We want the minimum direct gap of ZnGeO3 (R-3) to come to 2.31 eV, within 0.01 eV, by changing the biaxial strain in the (10-10) plane. Calculations with PBE in GPAW 26.7.0 show when it does. Only the settings -1, -0.5, 0, +0.5 and +1 % are available for runs.

At +1 %, the first result is 2.14 eV. The first result, taken at an end of the range, was too low. That leaves settings on one side only, so we go on with +0.5 %, which yields 2.20 eV. From the last two runs, a linear estimate puts the target at about -0.42 %. At -0.5 %, the nearest available setting, the result is 2.29 eV. We need to go further in the same direction. At -1 %, the result is 2.31 eV. This is within the tolerance, so the search stops here.